This search aims to find which of 10 crystals that contain boron reaches an estimated Vickers hardness of 15.14 GPa, to within 1.00 GPa. The calculations use PBE+D3(BJ) in CP2K 2026.2, one crystal after another.

For every candidate, the bulk modulus is known from previous calculations, as the following table shows.

```
candidate    structure  bulk modulus (GPa)
B2PN             P-4m2              225.84
InBAs2           P-4m2               76.19
InBSbAs            R3m               69.42
B4PN3            P-43m              280.98
GaBSbAs            R3m               78.88
AlBAs2           P-4m2               91.35
AlInB2Sb4        P-4m2               67.05
B2SbAs           P-4m2              115.93
AlBSbAs            R3m               79.53
BAs        zinc blende              135.69
```

Past results for crystals that contain boron suggest that a higher bulk modulus mostly comes with a higher estimated Vickers hardness. The search leans on that tendency when picking candidates.

For B4PN3, the first crystal tried, the result is 41.10 GPa. Since the value is above the target, the search moves to a crystal with a lower bulk modulus, namely BAs (135.69 GPa), which gives 19.73 GPa. A straight line through the last two results puts the target at a bulk modulus of about 104.48 GPa. Of the crystals left, B2SbAs comes closest with 115.93 GPa, and it gives 15.79 GPa. The result sits close enough to the target to settle the matter, and the search ends with this crystal after three runs.